Calculations with PET-MAD-S 1.6, carried out in UPET 0.3.1 for one candidate after another, are used to find which of 11 crystals that contain rhenium has a bulk modulus of 39 GPa within 5 GPa.

For every candidate the formation energy is already known from earlier calculations. The table below collects these values.

| candidate | structure | formation energy (eV/atom) |
|---|---|---|
| ReTeS | F-43m | −0.464 |
| TiRe3Te4S4 | R3m | −0.630 |
| HfVRe | Imma | −0.413 |
| TaRe3Te4S4 | R3m | −0.577 |
| ReGe2 | I4/mmm | 0.286 |
| TaNbRe2 | P2/m | −0.195 |
| ReW3 | P2/m | 0.027 |
| TaReSi4 | C2/m | −0.353 |
| Re2N3F3 | C2 | −0.979 |
| Y2Re4SiGeC2 | Amm2 | −0.479 |
| RbReN2F2 | C2/c | −1.275 |

Previous results for crystals that contain rhenium indicate that a higher formation energy mostly comes with a higher bulk modulus. Candidates are chosen with this in mind.

We begin with TaReSi4, which gives 177 GPa. With the last value too high, Re2N3F3 is taken next, as its formation energy (−0.979 eV/atom) is lower. The calculation yields 88 GPa. Above the target as it is, this result calls for a crystal with a lower formation energy. The choice falls on RbReN2F2, with −1.275 eV/atom, which gives 37 GPa. This crystal is the one sought, and the search ends after three runs.